I looked for the biaxial strain in the (0001) plane at which Ga2In2Se3S (P3m1) has a volume per atom of 26.15 Å³, allowing 0.08 Å³ either way, using PBE+D3(BJ) in VASP. The calculations can only be carried out at 0, +1.5, +3 and +4.5 %, so the answer is limited to these settings.

At +3 %, the first calculation gave 27.24 Å³.

With the result too high, I relied on the fact that stretching a crystal usually gives it more volume. That points towards 0 %, which gave 26.19 Å³.

As this is within the tolerance, no further runs were needed. The search took two runs in total.